Finding the strain along [1-100] under uniaxial stress at which ScGaIn2O6 (R3) reaches a target uniaxial stress

For ScGaIn2O6 (R3), the aim is to find the strain along [1-100] under uniaxial stress at which the uniaxial stress comes to 3.72 GPa, within 0.40 GPa, using PBEsol calculations in Quantum ESPRESSO. Only the settings -2, -1, +1 and +2 % were available for the runs.

First, +1 % is tried, giving 2.01 GPa. It is known that more stretching needs more tensile stress. With the present value too low, the next run therefore uses +2 %, which yields 3.93 GPa. The tolerance is satisfied at this point, which concludes the search.